Screening of crystals of space group Cm for a chosen formation energy

Which of 11 crystals of space group Cm comes to a formation energy of −0.3988 eV/atom, within 0.0600 eV/atom? Calculations with LDA in VASP 6.6.1, made one candidate at a time, answer this.

Earlier calculations give the mean nearest-neighbour distance for every candidate, as shown below.

| candidate | mean nearest-neighbour distance (Å) |
|---|---|
| Cd2HgSeS2 | 2.521 |
| Al2Ga3As5 | 2.433 |
| ZrWN | 2.107 |
| ZnCd3O4 | 2.052 |
| Al4Ni8Bi3Sb | 2.454 |
| ZrSiN2O | 1.769 |
| Ga2Cd3SiO8 | 1.921 |
| SiSn | 2.475 |
| GaInCd3GeO8 | 1.996 |
| ZnCd3TeSe2S | 2.467 |
| ScIn3N4 | 2.109 |

Earlier results for crystals of space group Cm show that those with a larger mean nearest-neighbour distance mostly have a higher formation energy, and I used this to guide the choice. I began with SiSn, which gave 0.1274 eV/atom. As the result was above the target, the next candidate needed a smaller mean nearest-neighbour distance. Al2Ga3As5, with 2.433 Å, gave −0.3748 eV/atom. Its value matches the target of −0.3988 eV/atom within the tolerance, so this is the crystal I was looking for.